## Searching among crystals that contain oxygen for a crystal with a chosen effective hole mass

Using SIESTA with PBEsol+U, the workflow calculates the effective hole mass of 13 crystals that contain oxygen one by one until it finds a value of 0.998 mₑ, within 0.080 mₑ. These calculations start from structures relaxed in a preceding step with PBEsol. The table below lists the minimum direct gap of each candidate, as known from earlier calculations.

```
candidate           minimum direct gap (eV)
TiSnPb2O6 (Imm2)                        2.5
Sr2ZrTiO6 (Amm2)                        3.3
HfTiPb2O6 (I4mm)                        2.6
HfTiPb2O6 (Imm2)                        2.7
TiSnPb2O6 (Pmm2)                        2.0
YScAl2O6 (I-42m)                        3.0
Hf2SiGeO8 (I-4m2)                       4.8
ZrSnO4 (Pc)                             3.0
Y2TiSnO6 (R32)                          1.0
BaTi2SnO6 (Pmm2)                        1.5
ZrTiPb2O6 (P4/mmm)                      2.2
Ti3GeO8 (P2)                            2.7
ZrHf2SiO8 (I-4m2)                       4.1
```

The choice is guided by earlier results for crystals that contain oxygen, where the effective hole mass is mostly larger when the minimum direct gap is larger.

Starting the search, TiSnPb2O6 (Imm2) is calculated first and gives 0.634 mₑ. Since the result lies below the target, a crystal with a larger minimum direct gap is taken next: YScAl2O6, at 3.0 eV, which gives 1.042 mₑ. With this value the crystal meets the requirement, and no further candidates need to be calculated.